On the biaxial strain in its plane required for a given mean nearest-neighbour distance of BiSb3Te6 (single layer)

The question is at which biaxial strain in its plane the mean nearest-neighbour distance of BiSb3Te6 (single layer) reaches 3.0253 Å, within 0.0010 Å. I approached it with PBEsol calculations in VASP 6.6.1. It should be said that the calculations are restricted to 0, +1, +2 and +3 %.

At 0 %, the calculation gives 3.0091 Å. At this point the result is too low. It is known that stretching a crystal usually moves its atoms apart, so the search moves to +2 %. This gives 3.0253 Å. That is close enough to the target of 3.0253 Å, and the search concludes after two runs.